We sought the biaxial strain in the (001) plane at which the volume per atom of TiPtSn (half-Heusler) reaches 19.08 Å³, within 0.05 Å³, using PBEsol calculations in SIESTA. Runs can be carried out only at -3, -1.5, 0, +1.5 and +3 %, with no intermediate settings.

We began at 0 %, which yields 19.58 Å³.

It is known that stretching a crystal usually gives it more volume. As the value reached so far is too high, the search moves to the side this points to, where -3 % gives 19.08 Å³.

With this result inside the tolerance, the search stops, having taken two runs in total.